### Screening films that contain titanium by their density of states near the Fermi level

Out of 12 films that contain titanium, we look for a crystal whose density of states near the Fermi level comes to 0.741 states/eV per atom, allowing 0.020 states/eV per atom. Its density of states near the Fermi level is computed candidate by candidate with PBEsol in GPAW. Before the search begins, it helps to recall the mean nearest-neighbour distance of each candidate, which earlier calculations have already provided. These values are given in the following table.

| candidate | crystal structure | film | mean nearest-neighbour distance (Å) |
|---|---|---|---|
| TiMoSi4(110) | F222 | 4.0 Å | 2.534 |
| Ti2SiGe3(001) | P2/c | 4.3 Å | 2.543 |
| ZrTiC2(11-20) | R-3m | 8.0 Å | 2.141 |
| Ti2SeS(100) | Imm2 | 4.9 Å | 2.453 |
| Ti6HgSn3Pb2(110) | – | 7 Å, Pb at the surface | 2.844 |
| TiSi2(100) | – | 7 Å, Ti at the surface | 2.456 |
| Hf4TiC5(100) | C2/m | 18.6 Å | 2.198 |
| TiTa2VC4(010) | C2/m | 4.6 Å | 2.087 |
| TiAl3(111) | Cu3Au type | 6.8 Å | 2.735 |
| Ti2CO(11-20) | R-3m | 7.5 Å | 2.039 |
| TiTaSi4(010) | Amm2 | 3.5 Å | 2.476 |
| TiTaC2(110) | P4/mmm | 4.4 Å | 2.132 |

Earlier results for films that contain titanium show that those with a larger mean nearest-neighbour distance mostly have a higher density of states near the Fermi level as well. This trend guides the choice of which candidate to try next. We start with TiSi2(100), for which the calculation gives 0.636 states/eV per atom. Since the value lies below the target, we turn to a crystal with a larger mean nearest-neighbour distance, namely Ti2SiGe3(001) with 2.543 Å, and obtain 0.728 states/eV per atom. With that, the search is over, since this crystal matches the target within the tolerance after two runs.